Among 13 crystals of space group P4/mmm, one with an effective electron mass of 0.24 mₑ, to within 0.02 mₑ, is sought. Each candidate is calculated in turn with PBE in the unnamed plane-wave code. Below is the minimum direct gap of each candidate, taken from earlier calculations.

| candidate | minimum direct gap (eV) |
|---|---|
| KLaSn2O6 | 1.71 |
| LiZr2BiO6 | 2.39 |
| CaZr2SnO6 | 2.64 |
| Sr2GaSbO6 | 1.03 |
| HfTi2Pb3O9 | 1.67 |
| Cd2AgCCl | 0.68 |
| K2SnPbBr6 | 1.04 |
| BaSc2HfO6 | 1.66 |
| ZrSnPb2O6 | 2.38 |
| K2SnPbCl6 | 1.40 |
| CaSn2PbO6 | 2.15 |
| HfPbSO2 | 1.57 |
| Ti2Ge3SnO9 | 2.10 |

Among crystals of space group P4/mmm, a larger minimum direct gap has mostly gone with a larger effective electron mass in earlier results. The search uses this to pick the next candidate.

A first calculation for HfTi2Pb3O9 yields 0.76 mₑ. Since the value is above the target, Cd2AgCCl is chosen for its smaller minimum direct gap of 0.68 eV. Its result is 0.17 mₑ. By a straight line through the two latest results, the target lies near a minimum direct gap of 0.80 eV. The nearest remaining candidate is Sr2GaSbO6, with 1.03 eV, which gives 0.17 mₑ. This is too low, so a crystal with a larger minimum direct gap is next: K2SnPbCl6, at 1.40 eV. It gives 0.24 mₑ. This is the crystal sought. The search took four runs.